Calculations with VASP, using PBEsol, are employed to determine the strain along [001] under uniaxial stress at which the band gap of BaTiO3 (Amm2) equals 2.166 eV to within 0.010 eV. Calculations are, however, available only at -1.5, -0.75, 0, +0.75 and +1.5 %, so the answer must be drawn from these settings alone.

At 0 %, the calculation yields 2.099 eV. As the value is below the target and the direction is not yet known, a second point is taken at -0.75 %, giving 2.053 eV.

Taking the last two results to lie on a straight line gives an estimate of about +1.09 %, and the run is made at the nearest available setting, +0.75 %. It gives 2.148 eV. The direction was correct and the distance insufficient. A run at +1.5 %, further along, gives 2.197 eV. The search ends without success. Settings +0.75 % and +1.5 % are adjacent and bracket the target of 2.166 eV, yet both results fall outside the tolerance. Of these, +0.75 % comes closest, giving 2.148 eV, and a straight line between the two results would meet the target at roughly +1.03 %.

The table that follows sets out all of these runs in the sequence in which they were performed.

```
strain (%),band gap (eV)
0,2.099
-0.75,2.053
0.75,2.148
1.5,2.197
```